Among 11 crystals that contain scandium, one with an effective hole mass of 1.9 mₑ is wanted. Results within 0.1 mₑ count as a match. The effective hole mass comes from r2SCAN calculations in VASP, done for one candidate after another. The crystal structures had been relaxed with PBE before these calculations. The next table shows one value per candidate. It is the minimum direct gap, taken from earlier calculations.

```
candidate           minimum direct gap (eV)
Sc2AlInN4 (P3m1)                       2.32
Y3Sc2Al2N7 (R3m)                       1.35
ScAlO3 (R3m)                           4.91
ScInN2 (P4/nmm)                        1.03
YSc2N3 (C2/m)                          0.94
Sc2PbS4 (Pnma)                         2.11
ScBN2 (Cm)                             1.01
YScN2 (P4/mmm)                         0.45
Sc5AlN6 (P31m)                         1.11
Sc2HfPbO6 (Pmn2_1)                     3.57
LuSc2AlO6 (R3)                         4.99
```

We use a trend to guide the search. For crystals that contain scandium, earlier results link a larger minimum direct gap to a larger effective hole mass in most cases.

The first candidate is YScN2. Its effective hole mass comes out as 0.4 mₑ.

The result falls short of the target. The next crystal needs a larger minimum direct gap. LuSc2AlO6 fits this with 4.99 eV. Its result is 2.0 mₑ.

This crystal meets the target. No further candidates need to be checked.